To find a crystal among 15 crystals that contain tantalum with a shear modulus of 40.2 GPa (within 5.0 GPa), I calculated candidates one at a time using PET-OMAD-S in UPET.

Earlier calculations give the formation energy of every candidate, listed below.

| candidate | formation energy (eV/atom) |
|---|---|
| Ta3Nb5N8 (Pm) | −1.3196 |
| TaNb2WB4 (R3m) | −0.5136 |
| Ta5NbRu6 (C2/m) | −0.2892 |
| ZrHfTa2W2 (Pmma) | −0.0546 |
| TaMo3N4 (P-3m1) | −0.7445 |
| TaNbW2Si8 (Cmmm) | −0.4835 |
| TaNbBi2 (Imm2) | 0.3636 |
| HfTaC2 (C2/m) | −0.9001 |
| Ta2WSi3C6 (P3m1) | 0.1209 |
| Ti2Ta2VC5 (R-3m) | −0.7828 |
| HfTa2MoC4 (Pmm2) | −0.5876 |
| TiTa2W (C2/c) | 0.0130 |
| TaNb2P3 (P-6m2) | −1.0690 |
| Ta3WSi4C8 (I-4m2) | 0.2102 |
| Ta2NbMoP4 (Pmm2) | −0.9668 |

The choice is guided by a trend seen in earlier results for crystals that contain tantalum: a higher formation energy mostly goes with a lower shear modulus.

I began with TaMo3N4 and got a shear modulus of 199.6 GPa. Too high. Moving to a higher formation energy, the next candidate is TaNbBi2 at 0.3636 eV/atom, giving 43.2 GPa. This crystal matches 40.2 GPa within tolerance, which ends the search.